This exercise finds the share of Cd replaced by Mg giving CdS (rock salt) a volume per atom of 20.219 Å³, within 0.100 Å³. All runs are PBE calculations in Quantum ESPRESSO. The choice of settings is limited to 0, 25, 50, 75 and 100 %.

A first run at 0 % returns 20.827 Å³. The first result, taken at an end of the range, was too high. This leaves only one direction open. Running with 50 % gives 19.540 Å³.

The last two runs define a line that meets the target near 24 %. Running at 25 %, the nearest setting, gives 20.218 Å³. The result lies within the tolerance, and the target of 20.219 Å³ is met after three runs.